## Selecting from crystals of space group C2 that contain germanium by formation energy

Target: a formation energy of −0.474 eV/atom, within 0.090 eV/atom, among 12 crystals of space group C2 that contain germanium. Candidates are computed one by one using PBEsol in Quantum ESPRESSO.

Known values of the mean atomic mass for the candidates:

```
candidate,mean atomic mass (u)
Sc2GeTe2Se2,82.2
ZrSi2Ge3N8,34.1
K2Hg3Ge2S8,72.1
Cd2CuAg3Ge2Te8,111.1
Ta2NbSi3Ge3,84.1
ZrTi2NbSi6Ge2,49.5
Rb2GePbO4,64.3
Si4GeSnO12,27.5
NaLiTa2Ge2O10,43.6
ZrNbSi2Ge2,64.3
GeSeS,61.2
Si3Ge5Sn2,68.5
```

Among crystals of space group C2 that contain germanium, a higher mean atomic mass has mostly gone with a higher formation energy in earlier results. The choice follows this.

Starting with Si4GeSnO12, the formation energy comes out as −2.411 eV/atom. Too low. Next is Sc2GeTe2Se2, with the higher mean atomic mass of 82.2 u, giving −0.981 eV/atom. By a straight line through the last two results, the target lies at a mean atomic mass of about 101.6 u. The closest remaining crystal, Cd2CuAg3Ge2Te8 (111.1 u), gives −0.091 eV/atom. Too high. Next is Ta2NbSi3Ge3, with the lower mean atomic mass of 84.1 u, giving −0.467 eV/atom. The target, −0.474 eV/atom, is met within tolerance, so the search ends with this crystal after four runs.